We want to find the share of Sn replaced by Si at which GeSn (zinc blende) attains a shear modulus of 38 GPa, to within 1 GPa. This is done with a series of calculations using PET-MAD-S 1.6 in UPET. In answering it, we can draw only on calculations at 0, 25, 50, 75 and 100 %, the settings at which runs are possible.

We begin at 100 %, where the calculation yields 47 GPa. An extreme setting was used for the first run, and the value it produced is too high. This leaves settings on one side only, and the natural next step is 50 %. That run gives 34 GPa. Drawing a straight line through the two latest results, we expect the target near 65 %. We therefore run at 75 %, the closest setting available, and obtain 38 GPa. Since this is within the tolerance, no further runs are needed, and the search ends after three runs.